The question here is which of 12 crystals of space group P4/mmm has a maximum zone-centre phonon frequency without LO shift of 200.02 cm⁻¹, to within 20.00 cm⁻¹. I calculated the maximum zone-centre phonon frequency without LO shift of the candidates one after another with PBEsol, using Quantum ESPRESSO.

From earlier calculations, I compiled the mean nearest-neighbour distance of all candidates, as listed below.

```
candidate  mean nearest-neighbour distance (Å)
Al3Cu2Ir                                  2.56
ZrAl2PbO6                                 1.99
CsKF2                                     2.84
Sr2ScTaO6                                 2.13
Al5Pt                                     2.75
K2PdF4                                    2.19
SrCa                                      4.02
Rb2PtCl4                                  2.59
Hg2SeS                                    2.78
NbAlIr2                                   2.63
TaNbC2                                    2.22
La2ScAlO6                                 2.07
```

Among crystals of space group P4/mmm, a larger mean nearest-neighbour distance has in earlier calculations mostly gone together with a lower maximum zone-centre phonon frequency without LO shift, and I relied on this to choose the next candidate.

The first candidate was Rb2PtCl4, for which I obtained a maximum zone-centre phonon frequency without LO shift of 332.01 cm⁻¹.

With the result too high, I selected CsKF2, which has a larger mean nearest-neighbour distance of 2.84 Å. It yielded 202.12 cm⁻¹.

With 202.12 cm⁻¹, CsKF2 lies within the tolerance of the target. The search took two runs.